### Finding the share of Cd replaced by Zn that gives Cd2TeSe (P3m1) a chosen maximum zone-centre vibration frequency

We want the maximum zone-centre vibration frequency of Cd2TeSe (P3m1) to come to 298.7 cm⁻¹, within 0.8 cm⁻¹, and ask which share of Cd replaced by Zn achieves this. The answer comes from Stillinger-Weber calculations in LAMMPS. We can carry out runs at 0, 33.3, 50, 83.3 and 100 % and at no other settings.

At 100 %, the starting point, the result is 314.3 cm⁻¹. Starting at an end of the range gave a value that was too high. That leaves a single direction to search in, and the next choice is 83.3 %. It yields 309.9 cm⁻¹. A straight line through the last two runs reaches the target at about 41 %. The nearest setting available is 33.3 %, which gives 298.8 cm⁻¹. This is within the tolerance, and the search ends here after three runs.